Search over 12 sheets that contain bismuth for a band gap of 2.674 eV within 0.100 eV. Method: PBEsol in Quantum ESPRESSO, one candidate per run.

From earlier calculations, the candidates have the following mean nearest-neighbour distances.

| candidate | mean nearest-neighbour distance (Å) |
|---|---|
| LiBiCl4 | 2.6330 |
| GeBi2Te2S2 | 2.8488 |
| KBiCl4 | 2.7603 |
| GeSnBi4Te8 | 3.0263 |
| GeBiSbTe4 | 2.9709 |
| BiSb3Te5Se | 2.9527 |
| BiSbTe2S | 2.9136 |
| NaAgBi2Cl8 | 2.6980 |
| NaBiCl4 | 2.7137 |
| Bi2Te2Se | 3.0371 |
| BiClO | 2.5547 |
| BiSbS2O | 2.3396 |

Among sheets that contain bismuth, a larger mean nearest-neighbour distance has mostly gone with a smaller band gap in earlier results, and the choice follows this.

The first candidate is GeBiSbTe4, with a band gap of 0.375 eV. Below the target, so a smaller mean nearest-neighbour distance is needed: BiClO, at 2.5547 Å, gives 2.704 eV. This matches 2.674 eV within the tolerance, so this crystal is the one looked for.